### Na3Bi (P6_3/mmc): thickness of a film with (0001) faces required for a specified mean nearest-neighbour distance

This search looks for the thickness of a film with (0001) faces that brings the mean nearest-neighbour distance of Na3Bi (P6_3/mmc) to 3.101 Å, to within 0.003 Å, using PBEsol calculations in Quantum ESPRESSO 7.5. The set of permitted settings is limited to 4.8, 9.6, 14.4 and 19.3 Å.

A first calculation at 9.6 Å gives 3.143 Å.

The value is above the target, and the direction is not yet known. A second run is made at 14.4 Å, giving 3.150 Å.

The direction was wrong. A run at 4.8 Å, on the opposite side, gives 3.101 Å.

This value is close enough to the target, and the search stops here.